Among 11 crystals that contain rhodium, we look for one that reaches a density of states near the Fermi level of 0.87 states/eV per atom, within 0.04 states/eV per atom, calculating each candidate with PBE in SIESTA.

The table below lists the mean atomic mass of each candidate, which is already known:

<table>
<tr><th>candidate</th><th>mean atomic mass (u)</th></tr>
<tr><td>RhRu (P-3m1)</td><td>101.99</td></tr>
<tr><td>FeRh (CsCl type)</td><td>79.38</td></tr>
<tr><td>BaRh2 (cubic Laves)</td><td>114.38</td></tr>
<tr><td>Co2RhIr (R-3m)</td><td>103.25</td></tr>
<tr><td>Co4NiRh2 (Imm2)</td><td>71.46</td></tr>
<tr><td>Al2NiRh (P3m1)</td><td>53.89</td></tr>
<tr><td>Al2Cu5Rh (R-3m)</td><td>59.33</td></tr>
<tr><td>Li4ZnRh2Pb (R3m)</td><td>63.27</td></tr>
<tr><td>TaRh3 (Cu3Au type)</td><td>122.42</td></tr>
<tr><td>RhMo2 (fluorite)</td><td>98.27</td></tr>
<tr><td>Fe2CoRh (Cmcm)</td><td>68.38</td></tr>
</table>

Among crystals that contain rhodium, a higher mean atomic mass mostly goes with a higher density of states near the Fermi level, as earlier results show. The search uses this to choose its candidates.

A first calculation for FeRh yields 0.97 states/eV per atom. Too high, so we pick a crystal with a lower mean atomic mass, namely Co4NiRh2 at 71.46 u. It yields 1.31 states/eV per atom. The value for Co4NiRh2 moves the wrong way. Clearly the mean atomic mass is not all that counts. Since the value is too high, we choose Al2NiRh, with a lower mean atomic mass of 53.89 u. The calculation gives 0.65 states/eV per atom. From a straight line through the last two results, the target corresponds to a mean atomic mass of about 59.75 u. Of the crystals left, Al2Cu5Rh (59.33 u) fits best and returns 0.31 states/eV per atom. With Al2Cu5Rh, the result departs from the target despite the rule of thumb, so the mean atomic mass alone does not settle it. Since the value is too low, we choose Fe2CoRh, with a higher mean atomic mass of 68.38 u. The calculation gives 0.85 states/eV per atom. This value meets the target of 0.87 states/eV per atom, so the search has found its crystal.